The minimum direct gap of crystals that contain lanthanum: picking a crystal that meets a target

Let us find, among 14 crystals that contain lanthanum, one whose minimum direct gap is 6.3 eV within 0.1 eV. We calculate the candidates one by one with HSE06@PBE in GPAW 26.7.0. A relaxation with r2SCAN provided the crystal structures for these calculations. We already know the mean atomic mass of every candidate, as listed below.

| candidate | mean atomic mass (u) |
|---|---|
| La2AlBiO6 (P-6m2) | 60.98 |
| LaLuMgO4 (Aem2) | 57.45 |
| La2LuAlO6 (R3) | 57.58 |
| KLaZrSnO6 (I-4) | 48.39 |
| LaY5Al2O12 (Cm) | 41.47 |
| LaYH6O6 (P-6) | 23.56 |
| KLaSn2O6 (P4/mmm) | 51.14 |
| LaGaO3 (R-3c) | 51.33 |
| LaLuO3 (C2/m) | 72.38 |
| KLaHf2O6 (Amm2) | 63.10 |
| La2Lu2N3F3 (Pm) | 72.68 |
| LaNbPb2O6 (Pmm2) | 74.22 |
| LaBi3O8 (Cm) | 74.49 |
| LaLuAl2O6 (P4/mmm) | 46.38 |

To choose the next candidate, we use a trend from earlier results for crystals that contain lanthanum: where the mean atomic mass is higher, the minimum direct gap is mostly smaller.

1. Our first calculation is for LaNbPb2O6, and it gives a minimum direct gap of 3.1 eV.
2. This is too low, so a crystal with a lower mean atomic mass is chosen next: LaY5Al2O12, with a mean atomic mass of 41.47 u. It gives 6.3 eV.

This crystal meets the target, and we have found it after two runs.